The search covers 13 crystals that contain oxygen and seeks a band gap of 4.39 eV, within 0.10 eV. Each step is one PBEsol+D3(BJ) calculation in GPAW 26.7.0. The geometries come from a prior relaxation with PBE. Each candidate's mean atomic mass, known in advance, is given below.

```
candidate,structure,mean atomic mass (u)
MgSiO3,C2/c,20.08
AlInAg2O4,C2/m,52.69
In2Ge2O7,C2/m,44.26
Ba2ZnB6O12,R-3,28.42
Ba3Mg2HgB3O9F3,R3,42.60
Ba3Zn3AsPTeO14,P3,46.33
GeSnO4,Pmn2_1,42.56
Zn2Al2GaInO8,Cm,35.52
CdSO4,Pmn2_1,34.74
SnSiO4,Cmmm,35.13
SiGeN2O,P2_1,28.95
AlGaO3,R-3,28.94
KLaSn2O6,Fm-3m,51.14
```

In earlier results for crystals that contain oxygen, mean atomic masses and band gaps mostly move in opposite directions. A higher mean atomic mass thus suggests a smaller band gap. Zn2Al2GaInO8 is calculated first and gives 1.69 eV. To raise the result, the next crystal has a lower mean atomic mass: MgSiO3, 20.08 u, giving 4.39 eV. This is the crystal sought, and the search stops here after two runs.